We want to find, among 16 crystals of three elements, a crystal whose transverse speed of sound is 4.871 km/s, allowing 0.100 km/s. The transverse speed of sound is calculated for one candidate after another with PBEsol in VASP. The mean atomic mass is already known for each candidate, as listed below.

```
candidate         structure  mean atomic mass (u)
MgZn3O4                  Cm                    36
HfNbSi                 Ima2                   100
Al4P3N                P-43m                    27
TaW2C3                P-6m2                    97
HfTeF2               P4/mmm                    86
TiMoN2             P6_3/mmc                    43
Sc2Al5Rh             I4/mmm                    41
K5ICl4                 R-3m                    46
MgSiO3                 Imm2                    20
Al2NiCu               P-6m2                    44
ScAlIn2              P4/mmm                    75
TiSi2C3                P3m1                    23
CsZnCl3    cubic perovskite                    61
Na2AgSn               F-43m                    68
Co2NiAg              P4/mmm                    71
FeCoPt                 Imm2                   103
```

In earlier results for crystals of three elements, the mean atomic mass and the transverse speed of sound mostly move in opposite directions: a higher mean atomic mass tends to come with a lower transverse speed of sound. This informs which candidate we take.

The search begins with CsZnCl3, whose transverse speed of sound turns out to be 2.306 km/s.

The value falls short, so we go to MgSiO3, whose mean atomic mass of 20 u is lower. We obtain 4.939 km/s.

So this is the crystal in question, and no further candidates need to be checked.